# Strain along [010] under uniaxial stress as a means of setting the volume per atom of CoCuSiGe (Pmc2_1)

Using SIESTA and AM05, a series of runs was performed on CoCuSiGe (Pmc2_1) to locate the strain along [010] under uniaxial stress at which its volume per atom equals 12.699 Å³ within 0.010 Å³. Calculations are available only at -2.4, -1.2, 0, +1.2 and +2.4 %.

The value obtained at 0 %, the starting point, is 12.804 Å³.

The result up to this point is too high. Given that stretching a crystal usually gives it more volume, the setting -1.2 % is taken next, and it gives 12.755 Å³.

According to a straight line through the last two values, the target should be met at roughly -2.6 %. The run at -2.4 %, the nearest setting available, gives 12.703 Å³.

This value meets the target within the tolerance, and the search is therefore complete.

The following table gives all runs described above, in the order in which they were made.

```
strain (%)  volume per atom (Å³)
0                         12.804
-1.2                      12.755
-2.4                      12.703
```